**Picking out one of the tin-doped crystals with a given substitution energy**

Here there are 14 tin-doped crystals, and the goal is the one whose substitution energy comes to 1.967 eV, within 0.050 eV. Each candidate is calculated separately with PBE, using CP2K 2026.2. Here is the distance to the site's neighbours for each candidate, taken from earlier calculations:

| candidate | crystal structure | defect | mean distance to neighbours (Å) |
|---|---|---|---|
| AlInCdO4 | R3m | Sn-doped, cell of 28 atoms | 2.0806 |
| Al3SbAs2 | I-4m2 | Sn-doped, cell of 30 atoms | 2.6444 |
| Ga3Sb2As | P3m1 | Sn-doped, cell of 24 atoms | 2.8461 |
| BiSbTe3 | – | Sn-doped, sheet, cell of 20 atoms | 3.1365 |
| Zr2Ge2PCl | P4mm | Sn-doped, cell of 24 atoms | 2.8371 |
| LaPtSb | half-Heusler | Sn-doped, cell of 24 atoms | 2.9608 |
| Al3As2P | I-4m2 | Sn-doped, cell of 30 atoms | 2.6744 |
| TiTaAl6 | Cmmm | Sn-doped, +1.5% biaxial strain in the (001) plane, cell of 32 atoms | 2.8881 |
| Al2Cu | P-3m1 | Sn-doped, cell of 27 atoms | 2.9160 |
| GaInSbAs | P3m1 | Sn-doped, cell of 36 atoms | 2.7143 |
| Al2InAsP2 | Imm2 | Sn-doped, cell of 30 atoms | 2.6797 |
| ScInCu2O4 | P-3m1 | Sn-doped, −1% biaxial strain in the (0001) plane, cell of 32 atoms | 2.1479 |
| Al5GaAs6 | Pmm2 | Sn-doped, cell of 24 atoms | 2.6435 |
| Hf3Ge2 | P4/mbm | Sn-doped, cell of 30 atoms | 2.8868 |

For tin-doped crystals, earlier results show that the distance to the site's neighbours and the substitution energy mostly move in opposite directions, with a larger distance to the site's neighbours going along with a lower substitution energy, and that guides the search.

First up is Sn-doped LaPtSb, which gives 0.654 eV.

The value is too low. The next choice is therefore Sn-doped Al5GaAs6, which has a smaller distance to the site's neighbours of 2.6435 Å, and its result is 1.969 eV.

So the search stops here, since this crystal is the one we were after, found after two runs.